This record follows a search for the strain along [110] under uniaxial stress that brings the phonon-limited electron mobility at 300 K across the stress of Mg2Si (antifluorite) to 554 cm²/(V s), within 2 cm²/(V s). All runs used PBEsol in Quantum ESPRESSO. Mobilities combine HSE06 bands (VASP) with GGA electron–phonon couplings (Quantum ESPRESSO). Calculations are available only at the following settings: -2.25, -1.5, -0.75 and 0 %.

A first calculation at 0 % yields 531 cm²/(V s).

With the first run at the edge of the range and its value too low, there is just one direction left. We continue with −0.75 % and obtain 555 cm²/(V s). This is within the tolerance, so the search stops here.